The task in this exercise is to find the pressure that brings the lattice parameter a of Al2GaPtRu2 (Cmmm) to 4.230 Å, to within 0.003 Å, using PET-OMat-S as implemented in UPET. Calculations are available only at the following settings: 0, 2.5, 5, 7.5 and 10 GPa.

We begin at 5 GPa and obtain 4.214 Å. So far the result is too low. We know that pressure usually shortens the lattice parameters. Following that, the next run uses 2.5 GPa and yields 4.231 Å. We have reached the target of 4.230 Å within the tolerance, so we stop.